Goal: find the biaxial strain in the (001) plane at which the basal-plane product of resistivity and mean free path of TiCu (P4/nmm) reaches 9.9 ×10⁻¹⁶ Ω m², within 0.1 ×10⁻¹⁶ Ω m². Calculations with PBEsol in the unnamed plane-wave code answer this. The settings open to us are limited to 0, +1, +2 and +3 %.

Starting at 0 %: 9.5 ×10⁻¹⁶ Ω m². Result too low at the extreme setting used first. Only one side is left to try, starting with +1 %: 9.6 ×10⁻¹⁶ Ω m².

Moving further in the same direction, to +2 %, gives 9.9 ×10⁻¹⁶ Ω m². Close enough to 9.9 ×10⁻¹⁶ Ω m², and the search stops here.